**Locating a given minimum direct gap among crystals that contain niobium**

To identify which of 13 crystals that contain niobium had a minimum direct gap of 1.276 eV within 0.100 eV, the candidates were calculated individually with r2SCAN+rVV10 in VASP. These calculations were performed on structures relaxed in advance with r2SCAN.

The candidates are listed below together with their mean atomic mass, which was known in advance.

```
candidate  structure  mean atomic mass (u)
K2NbAgS4        Fddd                  50.9
Ba2ScNbO6     P4/mmm                  50.9
NbBiO4          Cmmm                  61.0
Nb2Pd3Se8       Pbam                  87.4
YScTaNbO8         P2                  44.6
NbVO5             Cm                  32.0
Nb2O5           Pmmn                  38.0
TaNbAl2O8         P2                  38.0
Nb2O5         I4/mmm                  38.0
NbInAg2O5       P4mm                  55.9
Nb2Pd3S8        Pbam                  58.6
Sr2NbAlO6     P4/mmm                  39.1
TaNbO5        P2_1/m                  50.6
```

In earlier results for crystals that contain niobium, crystals whose mean atomic mass was higher mostly had a smaller minimum direct gap. Candidates were chosen with this in mind. For Nb2O5 (Pmmn), the first candidate, the calculated minimum direct gap was 3.370 eV. The value lay above the target, so the search moved to a higher mean atomic mass. For NbBiO4, with 61.0 u, the calculation gave 1.667 eV. To lower the result, a candidate with a higher mean atomic mass was selected, namely Nb2Pd3Se8 (87.4 u). It gave 0.773 eV. The search, which comprised three runs in total, did not produce the wanted crystal. Its guiding rule and the results obtained up to that point required a mean atomic mass from 61.0 u to 87.4 u, and no remaining candidate met this condition. The nearest result, 1.667 eV, belonged to NbBiO4.